This entry searches 11 zirconium vacancies for one whose defect formation energy is 3.220 eV to within 0.500 eV. Candidates are calculated one after another with PBE, using Quantum ESPRESSO 7.5. For each candidate the outward shift of the neighbours is already known from earlier calculations, and these values are collected in the following table.

```
candidate  crystal structure                                       defect  mean outward shift of neighbours (Å)
ZrHf3N4                Pm-3m                 Zr vacancy, cell of 31 atoms                                  0.03
ZrHfN2                 P-6m2                 Zr vacancy, cell of 35 atoms                                  0.10
Zr3HfO8                   P1   Zr vacancy (site 3 of 3), cell of 35 atoms                                  0.21
Zr                    P6/mmm  Zr vacancy (14-fold site), cell of 35 atoms                                  0.00
ZrSiC2                  P3m1   Zr vacancy (site 2 of 3), cell of 35 atoms                                  0.10
ZrAl3                 I4/mmm                 Zr vacancy, cell of 35 atoms                                 -0.05
Ba2ZrO4               I4/mmm                 Zr vacancy, cell of 34 atoms                                  0.17
ZrOs2               P6_3/mmc                 Zr vacancy, cell of 35 atoms                                 -0.04
ZrHfMo4                F-43m                 Zr vacancy, cell of 23 atoms                                 -0.01
Zr3TaC4                 R-3m   Zr vacancy (site 1 of 2), cell of 31 atoms                                  0.08
ScZr                    P3m1   Zr vacancy (site 5 of 5), cell of 39 atoms                                 -0.04
```

The choice is guided by earlier results for zirconium vacancies, in which the outward shift of the neighbours and the defect formation energy mostly rise together.

1. The crystal the Zr vacancy in ZrHfMo4 comes first, and its defect formation energy turns out to be 5.433 eV.
2. The value is too high, which points to a smaller outward shift of the neighbours. The next choice, the Zr vacancy in ZrAl3 at -0.05 Å, yields 1.037 eV.
3. The value is too low, which points to a larger outward shift of the neighbours. The next choice, the Zr vacancy in ZrOs2 at -0.04 Å, yields 2.797 eV.

The value is close enough to the target of 3.220 eV, so the search ends with this crystal.